Which of 13 palladium-doped crystals has a change in volume per atom of 1.744 %, within 0.090 %? To answer this, the change in volume per atom is calculated for one candidate at a time with PET-OMat-S in UPET. Earlier calculations provide the distance to the site's neighbours of every candidate, as listed in the following table.

| candidate | crystal structure | defect | mean distance to neighbours (Å) |
|---|---|---|---|
| Ba2NaCu2AgO4 | P-1 | Pd-doped, cell of 30 atoms | 2.038 |
| Au | fcc | Pd-doped, cell of 27 atoms | 2.916 |
| NiPtSi2 | Pmn2_1 | Pd-doped, cell of 32 atoms | 2.665 |
| Cu3SbS4 | I-42m | Pd-doped, cell of 32 atoms | 2.371 |
| LaNi5 | P6/mmm | Pd-doped, cell of 36 atoms | 2.569 |
| Al4CoAg | R-3m | Pd-doped, cell of 24 atoms | 2.566 |
| PtBi2 | P31m | Pd-doped, cell of 27 atoms | 2.897 |
| YNiC2 | Amm2 | Pd-doped, cell of 32 atoms | 2.081 |
| MnNiSb | half-Heusler | Pd-doped, cell of 24 atoms | 2.654 |
| CoCu | NiAs type | Pd-doped, cell of 36 atoms | 2.561 |
| CuPt | R-3m | Pd-doped, cell of 32 atoms | 2.699 |
| AlRu | CsCl type | Pd-doped, cell of 32 atoms | 2.648 |
| Au3Pt5 | I4/mmm | Pd-doped, cell of 32 atoms | 2.829 |

In earlier results for palladium-doped crystals, a smaller change in volume per atom was mostly found where the distance to the site's neighbours was larger. This relation, limited to palladium-doped crystals, is used to select candidates. The search starts with Pd-doped Cu3SbS4, which gives 0.916 %. The result is below the target, which points to a crystal with a smaller distance to the site's neighbours. Pd-doped YNiC2, whose distance to the site's neighbours is 2.081 Å, gives 1.672 %. Being within the tolerance, this crystal satisfies the search, and no further candidates are examined.